The task: find the pressure at which CO2 (rutile) has a lattice parameter c of 4.487 Å, to within 0.020 Å. We compute with HSE06+D3 in VASP. The set of possible settings consists of 0, 1, 2 and 4 GPa and nothing in between.

We begin with 1 GPa. The result is 4.694 Å. We know that pressure usually shortens the lattice parameters. With the current value too high, this points to 4 GPa, which yields 4.491 Å. The result meets the target 4.487 Å within the tolerance, and we stop here after two runs.